The task is to identify which of 12 crystals of space group P4/mbm has an elastic constant C11 of 313 GPa, within 20 GPa. The elastic constant C11 is calculated for one candidate at a time with PBEsol in the unnamed code. Values of the mean nearest-neighbour distance from earlier calculations are available for all candidates and are tabulated below.

| candidate | mean nearest-neighbour distance (Å) |
|---|---|
| La2Ni2Sn | 2.76 |
| TiTa2Si2 | 2.50 |
| Th3Pb2 | 3.19 |
| TiNb2Si2 | 2.50 |
| Cr3B2 | 2.04 |
| Hf2TaSi2 | 2.56 |
| Ti2IrSi2 | 2.45 |
| Ti2MoGe2 | 2.52 |
| Zr2TaSi2 | 2.58 |
| Th3Al2 | 3.00 |
| LuB2C2 | 1.73 |
| YB2C2 | 1.75 |

The selection relies on a trend seen in earlier results for crystals of space group P4/mbm: those with a larger mean nearest-neighbour distance mostly have a lower elastic constant C11. The initial candidate is Cr3B2, which gives 624 GPa. To lower the result, the next crystal has a larger mean nearest-neighbour distance: La2Ni2Sn, at 2.76 Å. Its calculation gives 108 GPa. From a straight line through the previous two results, the target should lie at a mean nearest-neighbour distance of about 2.47 Å. The nearest remaining crystal, Ti2IrSi2 at 2.45 Å, gives 393 GPa. The result lies above the target, so Hf2TaSi2 is taken next because of its larger mean nearest-neighbour distance of 2.56 Å. It gives 355 GPa. The linear estimate based on the last two results corresponds to a mean nearest-neighbour distance of approximately 2.68 Å. The next candidate is therefore Zr2TaSi2, with 2.58 Å, which gives 337 GPa. After five runs, no untried candidate lies within the expected range of mean nearest-neighbour distance, which runs from 2.58 Å to 2.76 Å. The nearest value recorded was 337 GPa, for Zr2TaSi2. The search therefore ends here without a result.